We search for the biaxial strain in the (001) plane that brings the density of BaCl2 (Pnma) to 4.198 g/cm³, allowing 0.009 g/cm³, using PBEsol in VASP. The setting can take the values -3.6, -2.4, -1.2 and 0 %, and runs at intermediate settings are not possible.

The search begins at 0 %, which gives 4.085 g/cm³. The value so far is too low. Since stretching a crystal usually lowers its density, the next run moves to -2.4 %. It gives 4.201 g/cm³. With this, the target is met and the search is complete. By interpolation, the setting for exactly 4.198 g/cm³ lies near -2.34 %.